To find out which biaxial strain in the (100) plane gives CoNiCu (I4mm) a volume per atom of 10.870 Å³, within 0.030 Å³, we carry out a series of PET-OMat-S calculations in UPET 0.3.1. Calculations are available only at the following settings: -2, -1, 0, +1 and +2 %.

A first calculation at 0 % yields 11.145 Å³. The value so far is too high. Since stretching a crystal usually gives it more volume, the next setting to try is -1 %, which gives 11.007 Å³. From a linear estimate based on the last two runs, the target should be reached near -2.0 %. The closest setting we can use is -2 %, and it yields 10.880 Å³. That is close enough to the target of 10.870 Å³, and the search stops.